Calculations with PET-OMAD-S in UPET, one candidate at a time, are used to find which of 14 crystals of space group P-43m has an entropy at 298 K of 27.61 J/(K·mol of atoms), allowing 0.80 J/(K·mol of atoms). For every candidate, the mean nearest-neighbour distance is known from previous calculations, as the following table shows.

\begin{tabular}{lr}
\hline
candidate & mean nearest-neighbour distance (Å) \\
\hline
Zn3BeTe4 & 2.523 \\
Zn4S3O & 2.136 \\
Al3BAs4 & 2.261 \\
ZnCd3S4 & 2.408 \\
In4AsP3 & 2.561 \\
Li4Al4Si3Ge & 2.554 \\
Zn3HgSe4 & 2.474 \\
AlB3As4 & 2.157 \\
SiSn3C4 & 2.017 \\
GaIn3P4 & 2.444 \\
SiSn7 & 2.704 \\
Mg3ZnS4 & 2.381 \\
Ga4SbP3 & 2.409 \\
Y3ScNi4Bi4 & 2.721 \\
\hline
\end{tabular}

Past results for crystals of space group P-43m suggest that a larger mean nearest-neighbour distance mostly comes with a higher entropy at 298 K. The search leans on that tendency when picking candidates.

1. For AlB3As4, the first crystal tried, the result is 20.03 J/(K·mol of atoms).
2. That is too low, so the next candidate should have a larger mean nearest-neighbour distance: Mg3ZnS4, with 2.381 Å. It gives 27.32 J/(K·mol of atoms).

The result sits close enough to the target to settle the matter, and the search ends with this crystal after two runs.